Finding the biaxial strain in the (0001) plane that gives CaPd4O8 (R-3m) a target volume per atom

The question addressed here is what biaxial strain in the (0001) plane gives CaPd4O8 (R-3m) a volume per atom of 13.919 Å³, to within 0.030 Å³. Each step is a calculation with PBEsol, carried out in VASP. The available settings are limited to -3, -1.5, 0, +1.5 and +3 %.

Starting at −3 %, the value obtained is 13.546 Å³. The value so far is too low. Since stretching a crystal usually gives it more volume, the next run used −1.5 %, which gave 13.742 Å³.

Drawing a straight line through the last two results puts the target near −0.1 %. At 0 %, the nearest setting available, the value is 13.911 Å³. The value is accepted, being within the tolerance, and the search ends.